# The volume per atom of crystals of space group R-3m: looking for a match

One at a time, 12 crystals of space group R-3m are examined with PBEsol+D4 in VASP 6.6.1 to find a crystal whose volume per atom comes to 33.2 Å³, within 0.9 Å³. The mean atomic mass is already known for each candidate and is listed in the following table.

| candidate | mean atomic mass (u) |
|---|---|
| PdPt | 150.8 |
| GeCN2 | 28.2 |
| PtTe | 161.3 |
| NaCrO2 | 26.7 |
| VWC2 | 64.7 |
| Te | 127.6 |
| BiTe | 168.3 |
| CoO | 37.5 |
| MoS2 | 53.4 |
| Bi | 209.0 |
| Sb | 121.8 |
| Cu2IBr | 83.5 |

For crystals of space group R-3m, earlier work suggests a general tendency: where the mean atomic mass is higher, the volume per atom is mostly larger as well. The search makes use of this.

The search starts with PdPt, which gives 14.5 Å³. The last result lies below the target, which points to a crystal with a higher mean atomic mass. Bi, at 209.0 u, produces 33.3 Å³. The result identifies this crystal as the one sought, which concludes the search.